Screening crystals that contain oxygen by Young's modulus

We look for a crystal among 10 crystals that contain oxygen with a Young's modulus of 52 GPa. A result within 6 GPa counts. Each candidate is calculated on its own with MACE-MPA-0 in MACE 0.3.16.

The table below lists the formation energy of each candidate. These values come from earlier calculations.

| candidate | structure | formation energy (eV/atom) |
|---|---|---|
| Si2GeCO8 | C2 | −2.1187 |
| Sc2O3 | R-3c | −3.6677 |
| HfTiZn2O6 | C2/m | −2.6416 |
| GaAu2BiO4 | P-3m1 | −0.9355 |
| LuYO3 | P-3m1 | −3.7012 |
| MgZnSn2O6 | Cm | −1.9155 |
| Sr2ZrOsO6 | P4/mmm | −2.5656 |
| Cu2SO | P-4m2 | −0.3783 |
| KSn2BiO6 | Fm-3m | −1.5337 |
| Sr3Ti2NbO9 | P4/mmm | −3.1850 |

I used a trend from earlier results for crystals that contain oxygen. In these, a higher formation energy mostly comes with a lower Young's modulus. The search begins with Sc2O3. Its Young's modulus is 213 GPa. The value is too high, so the next crystal needs a higher formation energy. We try KSn2BiO6 (−1.5337 eV/atom) and get 212 GPa. This is too high. So we pick a crystal with a higher formation energy: Cu2SO, with −0.3783 eV/atom. It gives 39 GPa. The value is too low, so the next crystal needs a lower formation energy. We try GaAu2BiO4 (−0.9355 eV/atom) and get 53 GPa. This result is within the tolerance, so the search is over. This is the crystal we wanted.